**The net spin moment per atom of crystals of space group Cmmm: a search for a target value**

Which crystal should we pick? The candidates are 14 crystals of space group Cmmm. The goal is a net spin moment per atom of 0.36 μB, within 0.08 μB. We compute the net spin moment per atom of each candidate separately, with PBE in FLEUR MaX-R8.1. Before we start, here is the density of states near the Fermi level of each candidate, taken from earlier calculations.

| candidate | DOS within 0.2 eV of the Fermi level (states/eV per atom) |
|---|---|
| MnFe4Co3 | 0.60 |
| Fe7Pd | 0.92 |
| NbRuO4 | 0.57 |
| CaEuAl8 | 0.34 |
| Fe7Ni | 1.00 |
| Zr3VN4 | 0.39 |
| Fe7Pt | 0.92 |
| FeNi2 | 0.82 |
| Mn3CoNi4 | 0.87 |
| Ga3Ru5 | 0.68 |
| NbVO4 | 0.55 |
| MnFe6Pt | 1.00 |
| FeNiPdPt | 1.02 |
| Fe4Co3Ni | 1.00 |

Among crystals of space group Cmmm, a higher density of states near the Fermi level mostly goes with a larger net spin moment per atom. This guides our choice.

We begin with Fe7Pd. Its calculated net spin moment per atom is 2.15 μB.

Since the value exceeds the target, the next candidate should have a lower density of states near the Fermi level. This is Zr3VN4, at 0.39 states/eV per atom, which yields 0.18 μB.

With the result below the target, the search moved to NbVO4, whose density of states near the Fermi level is higher at 0.55 states/eV per atom, and obtained 0.32 μB.

We have found the crystal we were looking for. The search is over.